The question is which of 15 crystals of space group P4/mmm that contain arsenic has a volume per atom of 21.474 Å³, within 0.700 Å³. I calculated the volume per atom for one candidate at a time, with PBEsol in SIESTA.

Each candidate's mean atomic mass is already available. I list them below.

| candidate | mean atomic mass (u) |
|---|---|
| CsSn4As3 | 104.1 |
| NaAs | 49.0 |
| Li5ZrAs2N | 32.2 |
| NaZn4As3 | 63.7 |
| LiCu4As2P | 55.2 |
| KZn4As3 | 65.7 |
| Mg4PbAs2P2 | 57.4 |
| CsHg4As3 | 145.0 |
| CsCd4As3 | 100.9 |
| Li5TiAs2N | 27.4 |
| Li5MoAs2N | 32.7 |
| RbZn4As3 | 71.5 |
| CsZn4As3 | 77.4 |
| Li5HfAs2N | 41.9 |
| BaSrAsCl | 83.8 |

The choice was guided by earlier results for crystals of space group P4/mmm that contain arsenic. In those, a higher mean atomic mass mostly came with a larger volume per atom.

The search began with Li5ZrAs2N. That gives 15.068 Å³. That is too low. So the next candidate has a higher mean atomic mass: KZn4As3, at 65.7 u. It gives 21.041 Å³. So this is the crystal that meets 21.474 Å³.